Determination of the biaxial strain in the (001) plane that yields a prescribed volume per atom in SnC (zinc blende)

The aim is a volume per atom of 15.11 Å³ for SnC (zinc blende), with a tolerance of 0.06 Å³. The required biaxial strain in the (001) plane is located by a series of LDA calculations in CP2K. The settings considered here are restricted to -1.5, 0, +1.5 and +3 %.

The search is begun at 0 %, where 15.24 Å³ is found. It is known that stretching a crystal usually gives it more volume. With the current value too high, the calculation was therefore repeated at -1.5 %, which yielded 14.96 Å³. The target of 15.11 Å³ lies between the results for the neighbouring settings -1.5 % and 0 %, but neither result falls within the tolerance. The closest is 0 %, with 15.24 Å³. Linear interpolation between the two results places the target at about -0.7 %.